The search covers 12 crystals of space group Pm, with the aim of finding a longitudinal speed of sound of 4.633 km/s (tolerance 0.100 km/s). Candidates were calculated one after another with PET-OMat-S in UPET 0.3.1. Earlier calculations give the following values of the mean nearest-neighbour distance for the candidates.

\begin{tabular}{lr}
\hline
candidate & mean nearest-neighbour distance (Å) \\
\hline
Nb3Ir3Si2GeSn & 2.5008 \\
HfTiV2Si4 & 2.4798 \\
Al3GaP2N2 & 2.0464 \\
AlIn5P6 & 2.5077 \\
Hf3NiSi4 & 2.4839 \\
HfTiN & 2.1466 \\
Co3Ni5Si3Ge & 2.3238 \\
Al2GaSb2As & 2.5816 \\
Y2Sc5InN8 & 2.2819 \\
Ni2PtIrSi2Ge2 & 2.3716 \\
Pb8Te3SeS4 & 3.0243 \\
TaSbO5 & 1.9375 \\
\hline
\end{tabular}

Within crystals of space group Pm, earlier results link a larger mean nearest-neighbour distance to a lower longitudinal speed of sound in most cases. The candidates were chosen on this basis.

1. The first candidate is AlIn5P6, with a longitudinal speed of sound of 4.976 km/s.
2. To lower the result, a candidate with a larger mean nearest-neighbour distance was selected: Al2GaSb2As, with 2.5816 Å. It gives 4.595 km/s.

This crystal is the one sought, and the search ends after two runs.